We have 8 crystals of space group P-3m1 and want one whose volume per atom is 12.84 Å³, give or take 0.10 Å³. The volume per atom is calculated with BLYP in SIESTA, one candidate at a time. Below is the mean atomic mass for every candidate, known before the search starts.

| candidate | mean atomic mass (u) |
|---|---|
| Ba3MgNb2O9 | 51 |
| GaInCu2O4 | 47 |
| Mg2ZnO3 | 27 |
| Sc2AlN3 | 26 |
| Sc2InN3 | 41 |
| AlInCu2O4 | 42 |
| MgNb2Pb3O9 | 65 |
| W2MoO9 | 51 |

In earlier results for crystals of space group P-3m1, those with a higher mean atomic mass have tended to show a larger volume per atom, and we use that to choose the next candidate.

1. Starting with W2MoO9, we get a volume per atom of 14.42 Å³.
2. To bring the value down to the target, we chose a crystal with a lower mean atomic mass, namely AlInCu2O4 at 42 u. The result is 12.83 Å³.

That matches the target of 12.84 Å³, so this crystal is our answer and the search is done.